**Which of the crystals of space group I-4 has the wanted band gap**

Calculations with PBEsol in Quantum ESPRESSO are used to search 9 crystals of space group I-4. The target is a band gap of 2.84 eV, with a tolerance of 0.10 eV. One candidate is calculated at a time.

For each candidate, the formation energy has already been calculated. We collect these values here.

```
candidate,formation energy (eV/atom)
MgZn4O5,-1.706
HfSiGe2O8,-2.286
HfZn4SiO8,-2.117
RbK2TaO8,-1.493
Cu2SnPbTe4,-0.032
Sc2AlGaN4,-1.319
Ba2WMoO8,-2.642
ZnCdSi2As4,-0.120
Ga2HgS4,-0.589
```

Among crystals of space group I-4, a higher formation energy mostly goes with a smaller band gap. We use this to guide the search.

1. The first candidate is MgZn4O5. Its band gap comes out as 1.14 eV.
2. The result lies below the target. We therefore turn to a crystal with a lower formation energy: Ba2WMoO8, at −2.642 eV/atom. Its value is 4.15 eV.
3. A straight line through the last two results puts the target at a formation energy of about −2.235 eV/atom. Of the remaining candidates, HfSiGe2O8 comes nearest, at −2.286 eV/atom. It gives 1.89 eV.

This search closes without a result after three runs. Its guiding rule and the values found so far point to a formation energy above −2.642 eV/atom and below −2.286 eV/atom. No candidate left untried lies in that window. The best approach was 1.89 eV, for HfSiGe2O8.